Searching crystals that contain tantalum for a chosen density of states near the Fermi level

There are 10 crystals that contain tantalum to choose from. We want one whose density of states near the Fermi level is 0.40 states/eV per atom, to within 0.01 states/eV per atom. The density of states near the Fermi level is calculated for each candidate in turn, with the unnamed plane-wave code at the r2SCAN+SOC level. Before these calculations, all structures had been relaxed with r2SCAN. For all candidates, the mean atomic mass is known in advance:

| candidate | mean atomic mass (u) |
|---|---|
| TiTa2NbGe4 (I-4m2) | 99 |
| Zr2TaGe2 (P4/mbm) | 102 |
| TaNb4Mo5 (P4/mmm) | 103 |
| HfTaNbC3 (Imm2) | 81 |
| TiTa2NbN4 (I-4m2) | 70 |
| HfTaNbN3 (I4mm) | 82 |
| TiTaNb2C4 (P4mm) | 58 |
| Ta2Br (C2/m) | 147 |
| ZrTa2C3 (P-3m1) | 82 |
| ZrTaNb2N4 (P4mm) | 64 |

For crystals that contain tantalum, earlier results link mean atomic mass and density of states near the Fermi level. A higher mean atomic mass usually means a higher density of states near the Fermi level. The choice follows that link.

1. First up is TiTa2NbN4, with a density of states near the Fermi level of 0.45 states/eV per atom.
2. Above target. The next choice is ZrTaNb2N4, with a lower mean atomic mass of 64 u. Its result is 0.40 states/eV per atom.

The result is close enough to the target. So this crystal is the one we wanted.